The aim is to find the biaxial strain in the (001) plane at which the volume per atom of HfGeO4 (P-42_1m) comes to 11.02 Å³, within 0.04 Å³. Calculations with PBEsol in Quantum ESPRESSO are used for this. The available settings are limited to -1.2, 0, +1.2 and +2.4 %, and no runs can be made at other values.

The first run, at +1.2 %, gives 11.12 Å³. The value obtained is too high. Physically, stretching a crystal usually gives it more volume. The search accordingly proceeds to −1.2 %, with a result of 10.76 Å³. A linear estimate through the two latest runs gives about +0.5 %. The run at the nearest setting, 0 %, yields 10.94 Å³. The settings 0 % and +1.2 % are adjacent, and the target, 11.02 Å³, falls between their results. Neither lies within the tolerance, so the search ends without a match. The nearest result is that of 0 %, 10.94 Å³. Linear interpolation places the target at about +0.5 %.